Which of these 13 crystals that contain antimony has a band gap of 2.70 eV, within 0.10 eV? We calculate the band gap one candidate at a time, using G0W0@PBEsol in VASP. All geometries come from a prior relaxation with PBE. Known mean atomic mass for all candidates:

| candidate | structure | mean atomic mass (u) |
|---|---|---|
| B2SbAs | P3m1 | 54.58 |
| GaSbN2 | P3m1 | 54.87 |
| Na3SbSe4 | I-43m | 63.33 |
| K2NbSbO6 | Fm-3m | 38.89 |
| GaAlSb2 | R3m | 85.06 |
| Zr2Co2SbAs | R3m | 82.83 |
| B2SbAs | P-4m2 | 54.58 |
| InAlSb2 | P-4m2 | 96.33 |
| Na3SbSe2S2 | Fmm2 | 51.60 |
| Na3SbSeS3 | R3m | 45.74 |
| Al4SbAs3 | Amm2 | 56.81 |
| Na3SbS4 | I-43m | 39.87 |
| Al2InSb3 | Imm2 | 89.01 |

The choice follows a trend seen in earlier results. For crystals that contain antimony, those with a higher mean atomic mass mostly have a smaller band gap.

Na3SbSe4 is calculated first and gives 2.07 eV. The value falls short. A crystal with a lower mean atomic mass should help. Na3SbSe2S2, at 51.60 u, gives 2.66 eV. At 2.66 eV, Na3SbSe2S2 is close enough to 2.70 eV. The search ends after two runs.